# Screening crystals that contain carbon for a target minimum direct gap

Among 9 crystals that contain carbon, the aim is to find one whose minimum direct gap is 7.33 eV, within 0.10 eV. Each candidate is calculated in turn with LC-ωPBE using VASP. Structural relaxation was done beforehand with r2SCAN, a different method from that of the calculations themselves.

The candidates and their known mean atomic mass are as follows:

| candidate | structure | mean atomic mass (u) |
|---|---|---|
| LiGaC | half-Heusler | 29.56 |
| LiTlC | half-Heusler | 74.44 |
| SiC | R3m | 20.05 |
| ZrSi3C4 | Amm2 | 27.94 |
| TiSi3C4 | Amm2 | 22.52 |
| HfSi3C4 | Amm2 | 38.85 |
| SiC | P6_3mc | 20.05 |
| SiC | zinc blende | 20.05 |
| LiAlC | half-Heusler | 15.31 |

The choice is guided by a trend seen in earlier results for crystals that contain carbon: those with a higher mean atomic mass mostly show a smaller minimum direct gap.

The calculation for LiGaC, the first candidate, gives 7.89 eV. The result is above the target. The next candidate, HfSi3C4, has a higher mean atomic mass of 38.85 u and gives 7.36 eV. That matches the target of 7.33 eV, and the search stops with this crystal.